**Data on TiPtGe (half-Heusler): pressure and the resulting band gap**

This section records a search for the pressure that brings the band gap of TiPtGe (half-Heusler) to 1.31 eV, with a tolerance of 0.01 eV. All runs use G0W0@PBEsol in VASP 6.6.1. Before these calculations, the crystal structures were relaxed with PBEsol. Calculations are available only at the following settings: 0, 3, 6 and 12 GPa.

A first calculation at 0 GPa gives 1.26 eV.

The first run was made at a setting at one end of the range, and its value was too low, so only settings on one side remain. The next run therefore uses 6 GPa, which gives 1.31 eV.

This is within the tolerance, and the search ends after two runs.